**BaSrCaMgSi2O8 (P3m1) and the strain along [0001] under uniaxial stress needed for a target band gap**

This search asks which strain along [0001] under uniaxial stress gives BaSrCaMgSi2O8 (P3m1) a band gap of 4.551 eV, to within 0.020 eV. Each step is a PBE calculation in SIESTA 5.4.2. Only the settings -3, -1.5, 0, +1.5 and +3 % are available for calculation.

Starting at 0 %, we get 4.740 eV. We are above the target but cannot yet tell which way to move, so the next run uses +1.5 % and returns 4.647 eV.

A linear estimate from the last two results points to about +3.0 %. We run the closest setting, +3 %, and get 4.548 eV. That meets the target of 4.551 eV within the tolerance, so no further runs are needed.